We are looking among 12 crystals that contain tellurium for one with a maximum zone-centre phonon frequency without LO shift of 195.8 cm⁻¹, give or take 10.0 cm⁻¹. Candidates are calculated one by one with PBE+D3(BJ) in GPAW.

Here is the mean nearest-neighbour distance of each candidate, taken from earlier calculations:

| candidate | structure | mean nearest-neighbour distance (Å) |
|---|---|---|
| CdPTe3 | C2/m | 2.5259 |
| Li5GaTeN2 | P4/mmm | 2.0861 |
| GaTlTeSe | P-6m2 | 2.6498 |
| MoTeSe | R3m | 2.5928 |
| SnTe2 | CdI2 type | 3.0280 |
| As2Te3 | C2/m | 2.7450 |
| Bi2Te2S | R-3m | 3.0071 |
| In4Te2SeS | P3m1 | 2.7195 |
| Ga2TeSe | R3m | 2.5169 |
| GaIn3Te4 | P3m1 | 2.7520 |
| GaIn3Te2Se2 | P3m1 | 2.6923 |
| WMoTeS3 | P3m1 | 2.4603 |

Within crystals that contain tellurium, the maximum zone-centre phonon frequency without LO shift is mostly lower when the mean nearest-neighbour distance is larger, based on earlier results. We lean on that here.

1. For the first candidate, Ga2TeSe, the maximum zone-centre phonon frequency without LO shift is 292.7 cm⁻¹.
2. Too high. Next is GaIn3Te2Se2, whose mean nearest-neighbour distance is larger at 2.6923 Å, and it gives 247.3 cm⁻¹.
3. Since the value is too high, we try GaIn3Te4, which has a larger mean nearest-neighbour distance of 2.7520 Å. Result: 239.5 cm⁻¹.
4. That is too high, so we move to a crystal with a larger mean nearest-neighbour distance: Bi2Te2S, at 3.0071 Å. It gives 192.2 cm⁻¹.

That matches the target of 195.8 cm⁻¹, and the search ends with this crystal.